**MgZn2Cd3Te6 (P3m1): the biaxial strain in the (0001) plane that gives a chosen in-plane stress**

This section asks which biaxial strain in the (0001) plane gives MgZn2Cd3Te6 (P3m1) an in-plane stress of -0.734 GPa, within 0.200 GPa, and answers it with PBEsol calculations in VASP. Calculations can be done at -2, -1, +1 and +2 % and at no other setting.

The first run, at +2 %, gives 1.465 GPa.

It is known that more stretching needs more tensile stress. With the current value too high, the search continues at +1 %, which yields 0.768 GPa.

A straight line through the two latest results crosses the target near -1.2 %. The closest available setting is -1 %, and it yields -0.759 GPa.

The result lies close enough to -0.734 GPa, so the search stops after three runs.